The question to be answered is which of 10 films with (111) faces has a maximum atomic spin moment of 2.747 μB, within 0.080 μB. The maximum atomic spin moment is calculated for one candidate at a time with PBEsol in FLEUR MaX-R8.1. The calculations were performed on structures previously relaxed with PBE. Earlier calculations give the density of states near the Fermi level of the candidates, which is tabulated below.

```
candidate       crystal structure                     film  DOS within 0.2 eV of the Fermi level (states/eV per atom)
Ni3Pt(111)                      –   8 Å, Pt at the surface                                                       1.72
Fe3Pt2Os3(111)                  –   9 Å, Os at the surface                                                       1.08
Ni3Pd(111)                      –   8 Å, Ni at the surface                                                       1.84
MnNi3(111)             Cu3Au type                    8.2 Å                                                       1.14
Fe3Pd(111)             Cu3Au type                    8.6 Å                                                       1.23
FeNi2(111)                      –  12 Å, Fe at the surface                                                       1.47
Co3Ru2(111)                     –  10 Å, Ru at the surface                                                       1.40
Ni2Pd(111)                      –  12 Å, Pd at the surface                                                       1.52
Fe3Ni(111)             Cu3Au type                    6.2 Å                                                       1.32
Fe3Pt(111)                      –   9 Å, Fe at the surface                                                       1.22
```

For films with (111) faces, earlier results indicate that the maximum atomic spin moment is mostly smaller where the density of states near the Fermi level is higher. This trend is used in choosing the next candidate.

Ni3Pt(111) is calculated first. The result is 0.795 μB. The value lies below the target. A candidate with a lower density of states near the Fermi level is therefore needed, and Fe3Pd(111), with 1.23 states/eV per atom, is calculated, giving 2.891 μB. Since the result exceeds the target, the next candidate should have a higher density of states near the Fermi level. Fe3Ni(111) is chosen (1.32 states/eV per atom), and 2.756 μB is obtained. This crystal is therefore the one sought, and the search is ended.